**Search among crystals of four elements for a target transverse speed of sound**

Goal: find among 11 crystals of four elements a crystal whose transverse speed of sound is 1.7 km/s, within 0.1 km/s. Each candidate was calculated separately with PET-MAD-S 1.6 in UPET 0.3.1.

For each candidate, the mean atomic mass was known beforehand:

```
candidate          mean atomic mass (u)
Na2Ag2TeSe (P4mm)                    78
TiNb3WC5 (R3m)                       57
TaNb2CN2 (P-6m2)                     68
Ga3InSb2N2 (R3m)                     74
Si3GeSn2N8 (R3m)                     36
Ga2InSbP2 (Imm2)                     73
Zr2HfW3N6 (P3)                       83
Al2GaInSb4 (Amm2)                    91
TlCuSeS (Pmm2)                       95
AlInAsP (Pmm2)                       62
Ga6Sb3As2P (Cm)                      80
```

The choice followed earlier results for crystals of four elements, in which a higher mean atomic mass was mostly accompanied by a lower transverse speed of sound.

The search began with Si3GeSn2N8. Its transverse speed of sound was 5.1 km/s.

This was too high, so a crystal with a higher mean atomic mass came next: Zr2HfW3N6, whose mean atomic mass is 83 u. It gave 3.6 km/s.

Since the result was too high, we chose TlCuSeS, with a higher mean atomic mass (95 u). Its result was 1.7 km/s.

This was the crystal we were looking for, so the search ended after three runs.